## Locating the pressure at which VO2 (P4_2/mnm) attains a prescribed lattice parameter c

We ask what pressure brings the lattice parameter c of VO2 (P4_2/mnm) to 2.836 Å, allowing a deviation of 0.001 Å. The answer is sought through calculations with HSE06 in the unnamed plane-wave code. It should be kept in mind that the available settings are restricted to 0, 2.5, 5 and 10 GPa, and no calculation can be performed between or beyond them.

At 0 GPa, the starting point, the result is 2.848 Å. It is known that pressure usually shortens the lattice parameters. With the current value too high, this fixes the side on which the search must continue, and the run with 2.5 GPa returned 2.842 Å.

A linear estimate from the last two results places the target at about 5.0 GPa, so the next run is made at 5 GPa, the closest setting available, and gives 2.836 Å. The value is within the tolerance, so the search stops at this point.